The aim is to find, among 8 crystals of two elements, one with a minimum direct gap of 0.60 eV within 0.10 eV. Candidates are calculated one by one using r2SCAN+D4 in VASP 6.6.1. The table below gives the known mean atomic mass of every candidate.

| candidate | structure | mean atomic mass (u) |
|---|---|---|
| KH | rock salt | 20.05 |
| CdS | zinc blende | 72.23 |
| CdS | rock salt | 72.23 |
| CdSb | Pbca | 117.09 |
| LiCl | zinc blende | 21.20 |
| AlAs | wurtzite | 50.95 |
| InP | wurtzite | 72.90 |
| Na2S | antifluorite | 26.01 |

For crystals of two elements, earlier calculations indicate that a smaller minimum direct gap mostly accompanies a higher mean atomic mass. The candidates are ranked accordingly. The calculation for CdS (zinc blende), the first candidate, yields a minimum direct gap of 1.56 eV. The result lies above the target. We therefore move to a higher mean atomic mass and try InP (72.90 u), which gives 1.17 eV. As the value exceeds the target, a crystal with a higher mean atomic mass is chosen next. This is CdSb, at 117.09 u, and the result is 0.58 eV. This crystal meets the target of 0.60 eV, which concludes the search after three runs.